The question here is at which strain along [001] under uniaxial stress the mean nearest-neighbour distance of NiWO4 (P2/c) reaches 1.8724 Å, within 0.0008 Å, and calculations with r2SCAN in VASP 6.6.1 are used to answer it. It should be kept in mind that the available settings are restricted to -3.6, -2.4, -1.2 and 0 %, and no calculation can be performed between or beyond them.

The search opens with a run at 0 %, which gives 1.8828 Å. It is known that stretching a crystal usually moves its atoms apart. With the current value too high, this fixes the side on which the search must continue, and the run with -1.2 % returned 1.8786 Å. Moving on in the same direction, as the last step did not go far enough, we reach -3.6 %, where the calculation gives 1.8709 Å. The results at -3.6 % and -1.2 % enclose the target, and the run at -2.4 %, between these settings, gives 1.8747 Å. Although the results for -3.6 % and -2.4 %, which are neighbours among the available settings, bracket 1.8724 Å, neither falls within the tolerance, and the search closes without success. The closer result belongs to -3.6 %, at 1.8709 Å, and a linear interpolation places the target at roughly -3.1 %.

All of these calculations are gathered in the table that follows, in the order in which they were performed.

| strain (%) | mean nearest-neighbour distance (Å) |
|---|---|
| 0 | 1.8828 |
| -1.2 | 1.8786 |
| -3.6 | 1.8709 |
| -2.4 | 1.8747 |